The task: find among 11 crystals of space group I4/mcm one whose formation energy is -0.724 eV/atom, within 0.100 eV/atom. I worked through the candidates one at a time with LDA in CP2K.

Before choosing, it helps to look at the mean nearest-neighbour distance of the candidates, which earlier calculations have already supplied. The table below gathers them.

```
candidate,mean nearest-neighbour distance (Å)
ScAlO3,1.8855
Ni2B,2.0878
NaInSe2,2.7568
InSe,2.7869
LaAlO3,2.0097
Na3SeO4F,1.9760
AlInSe2,2.7562
Mg2Ni,2.6020
La5Si3,2.9662
Ca5Si3,2.8788
YAlO3,1.9400
```

Earlier results offer a useful hint for crystals of space group I4/mcm. Those with a larger mean nearest-neighbour distance mostly also have a higher formation energy, so I chose with that in mind. I started with Ca5Si3, which gives -0.521 eV/atom. The result is above the target, so I picked NaInSe2, whose mean nearest-neighbour distance is smaller at 2.7568 Å. It gives -0.784 eV/atom. This is the crystal I was looking for, and the search ends after two runs.